For ScSe (rock salt), the mean nearest-neighbour distance should come to 2.709 Å, within 0.020 Å. Calculations with PBEsol in Quantum ESPRESSO 7.5 determine the share of Sc replaced by Pb needed. Calculations are available only at the following settings: 0, 25, 50, 75 and 100 %.

A first calculation at 75 % yields 2.981 Å. The value is above the target, but the direction is not yet known, so we try 50 %. This gives 2.888 Å. From the last two runs, a linear estimate gives about 2 %. The closest available setting, 0 %, yields 2.696 Å. This lies within the tolerance of the target, so the search ends after three runs.

For reference, the runs are repeated below in the sequence in which they were performed.

| share replaced (%) | mean nearest-neighbour distance (Å) |
|---|---|
| 75 | 2.981 |
| 50 | 2.888 |
| 0 | 2.696 |